Screening films with (010) faces by ionisation energy

We searched 13 films with (010) faces for an ionisation energy of 4.5 eV (tolerance 0.1 eV), calculating one candidate after another with HSE06 in VASP 6.6.1. The crystal structures had been relaxed beforehand with PBEsol. For each candidate, the band gap from earlier calculations is as follows:

```
candidate,crystal structure,film,band gap (eV)
CaH2(010),Pnma,5.3 Å,3.9
HfO2(010),P2_1/c,7.8 Å,3.0
HfTiO4(010),Pc,14.2 Å,4.3
CsPbI3(010),Pnma,9.5 Å,3.5
GaCuSeS(010),Cc,7.7 Å,2.4
Ge5Te2Se2S(010),Cm,4.0 Å,1.4
ZrHfO4(010),–,"7 Å, O at the surface",5.1
ZnGeN2(010),Pna2_1,6.4 Å,2.8
Sc2Sb2Te5Se(010),Cm,4.0 Å,1.6
In3Sb2As(010),Imm2,20.3 Å,0.8
Ge2Sb2Te5(010),Cm,6.0 Å,0.7
CuAgS(010),Cmcm,13.5 Å,1.1
ZrHfS4(010),P2_1/m,7.5 Å,1.9
```

Earlier results for films with (010) faces suggest that the ionisation energy is mostly higher where the band gap is larger, and the search uses this as a guide.

1. Starting with In3Sb2As(010), we obtain 4.9 eV.
2. Too high. A smaller band gap should help, so Ge2Sb2Te5(010) (0.7 eV) comes next, giving 4.5 eV.

This crystal matches the target of 4.5 eV, and the search stops.